# Tuning the density of Ba3Ti2SnO9 (Cmmm) by biaxial strain in the (001) plane

We look for the biaxial strain in the (001) plane at which the density of Ba3Ti2SnO9 (Cmmm) reaches 6.205 g/cm³, within 0.020 g/cm³, using PBE in VASP. Only the settings -2, -1, 0, +1 and +2 % are available for runs.

We start at 0 % and obtain 6.255 g/cm³. It is known that stretching a crystal usually lowers its density. As the current value is too high, the search moves to +1 % and obtains 6.174 g/cm³. Closest to 6.205 g/cm³ is +1 %, with 6.174 g/cm³, but it still lies outside the tolerance, as does its neighbour in the pair 0 % and +1 %. The target lies between their results. Drawing a straight line between them, it would be met at about +0.6 %.